**The hunt through crystals of four elements for a given effective hole mass**

To find which of 11 crystals of four elements reaches an effective hole mass of 1.619 mₑ, to within 0.070 mₑ, the candidates go through PBEsol+D3(BJ) calculations in GPAW 26.7.0 one at a time. All geometries had first been relaxed with PBE, a different method from the one used here. Earlier calculations give the band gap of each candidate, as listed below.

<table>
<tr><th>candidate</th><th>structure</th><th>band gap (eV)</th></tr>
<tr><td>Zn5CdSe2S4</td><td>P3m1</td><td>1.16</td></tr>
<tr><td>MgZnGa4O8</td><td>F-43m</td><td>2.58</td></tr>
<tr><td>AlGa2AsP2</td><td>P3m1</td><td>1.19</td></tr>
<tr><td>Cd8TeSe3S4</td><td>P3m1</td><td>0.39</td></tr>
<tr><td>AlGaSbAs</td><td>I2_12_12_1</td><td>0.54</td></tr>
<tr><td>Al2Ga2SbAs3</td><td>Fmm2</td><td>0.53</td></tr>
<tr><td>Cs2Pb2Cl5F</td><td>Amm2</td><td>2.34</td></tr>
<tr><td>Na5Sb5P6H2</td><td>Cm</td><td>0.39</td></tr>
<tr><td>AlGaIn2O6</td><td>P-6m2</td><td>1.53</td></tr>
<tr><td>ZnGeAsP</td><td>I2_12_12_1</td><td>0.52</td></tr>
<tr><td>Al2Ga3As4P</td><td>Cm</td><td>0.98</td></tr>
</table>

Earlier results for crystals of four elements show that those with a larger band gap mostly have a larger effective hole mass. This guides the choice of the next candidate.

1. The first candidate is AlGaSbAs, with an effective hole mass of 0.097 mₑ.
2. The value is below the target, so the next choice is Cs2Pb2Cl5F, with a larger band gap of 2.34 eV, and it gives 0.288 mₑ.
3. That is too low, so the next candidate should have a larger band gap: MgZnGa4O8, at 2.58 eV. It gives 2.141 mₑ.

Across three runs, the results and the guiding rule narrowed the likely band gap of the wanted crystal to between 2.34 eV and 2.58 eV. Yet the list of untried candidates holds none in that range. The search therefore closes with MgZnGa4O8 as the closest result, at 2.141 mₑ.